I looked for the share of As replaced by P that brings the lattice parameter a of AlAs (zinc blende) to 5.6211 Å, within 0.0100 Å, using PBE in GPAW 26.7.0 and trying one setting after another. Bear in mind that the calculations can be set up at 0, 25, 50, 75 and 100 % and at no other settings.

The first run, at 0 %, gave 5.7359 Å. Because the run at the end of the range already gave too high a value, the remaining candidates all lay on one side of it. Of those, 25 % was next, and it gave 5.6782 Å. From a linear estimate based on the last two runs, the target should lie near 50 %, so I went to the nearest available setting, 50 %, and got 5.6215 Å. Since this lies within the tolerance, the search was complete after three runs.